The objective is to find, among 11 crystals of three elements, a crystal whose band gap on the k-point mesh is 4.59 eV within 0.10 eV. Each candidate is calculated separately with PBE+U in VASP. Gaps under 0.1 eV are given as zero. The table below lists the formation energy of each candidate, as known from earlier calculations.

```
candidate           formation energy (eV/atom)
EuZnF4 (Cmcm)                           −3.317
Gd2Al7Ga3 (P6_322)                      −0.251
Eu3Al4Pt4 (Cmcm)                        −0.914
CdCo2O4 (spinel)                        −1.348
Gd2Si2O7 (C2/m)                         −3.626
SrVF5 (C2/c)                            −3.691
ZrMn6O8 (R-3m)                          −2.295
EuIr4P4 (P4_2/nmc)                      −0.477
MgMn4O5 (P3m1)                          −2.147
Cs5Fe3O6 (I-42d)                        −1.555
TlCo2O3 (P-1)                           −1.099
```

The selection relies on a trend seen in earlier results for crystals of three elements: those with a higher formation energy mostly have a smaller band gap on the k-point mesh. The first candidate is MgMn4O5, whose band gap on the k-point mesh comes out as 0.11 eV. With the result too low, a candidate with a lower formation energy is selected, namely Gd2Si2O7 at −3.626 eV/atom. It yields 4.55 eV. This is the crystal that was sought, and the search ends.